## How to find the share of Se replaced by Sb that gives GeSeS (Cc) a wanted gap between filled and empty levels

We want to find the share of Se replaced by Sb at which GeSeS (Cc) has a gap between filled and empty levels of 0.370 eV, allowing 0.090 eV either way. Each run is a calculation with PBE in GPAW. The structures used here were relaxed beforehand with PBEsol, another method. Runs are available at 0, 8.33, 12.5 and 25 % and at no other settings.

The first run, at 25 %, gives 0.000 eV. The value from the first run, made at the end of the range, is too low. The remaining settings all lie on one side, so 12.5 % comes next. It yields 0.080 eV. The last step went the right way but not far enough, so we go further, to 8.33 %. This gives 0.338 eV. We are now close enough to the target of 0.370 eV, and the search is complete after three runs.